Goal: find the strain along [001] under uniaxial stress at which the volume per atom of Ni2Pt2Si3Ge (Pm) reaches 14.26 Å³, within 0.01 Å³. Calculations with PBE in VASP are used to answer this. Only 0, +1.2, +2.4 and +3.6 % are available as settings for the runs.

At +3.6 %, the first calculation returns 14.32 Å³. With the value too high and the fact that stretching a crystal usually gives it more volume, +1.2 % is the next setting to run. It yields 14.19 Å³. The target should fall at about +2.5 %, going by a straight line through the last two runs. +2.4 % is the nearest available choice and gives 14.26 Å³. Close enough to 14.26 Å³. Done after three runs.